Objective: the biaxial strain in the (001) plane at which HfTiSi4 (Amm2) has a strain normal to the plane of −0.952 %, to within 0.300 %. Method: PET-OMat-S as implemented in UPET 0.3.1. Calculations are available only at the following settings: -3, -1.5, +1.5 and +3 %.

Starting at −1.5 %, the calculation returns 1.260 %. The current value is too high. Since a crystal that is stretched in a plane usually gets thinner across it, the next run uses +3 % and gives −2.280 %. A linear fit to the two most recent results places the target near +1.3 %. At +1.5 %, the nearest setting available, the result is −1.155 %. With this result inside the tolerance, the search concludes after three runs.